The task is to locate the biaxial strain in its plane at which Bi3SbTe6 (single layer) reaches a minimum direct gap of 1.52 eV, with a tolerance of 0.01 eV. Calculations were done with HSE06@PBE in GPAW. Structures used here had been relaxed beforehand with r2SCAN. Only the following settings can be checked: 0, +0.8, +1.6 and +3.2 %.

The first run, at 0 %, gives 1.60 eV.

Too high at the extreme setting means every candidate left lies on one side of it. The next run uses +1.6 % and returns 1.48 eV.

Drawing a straight line through the last two results puts the target near +1.07 %. At +0.8 %, the nearest setting available, the result is 1.52 eV.

That is within tolerance of the target, so the search stops here.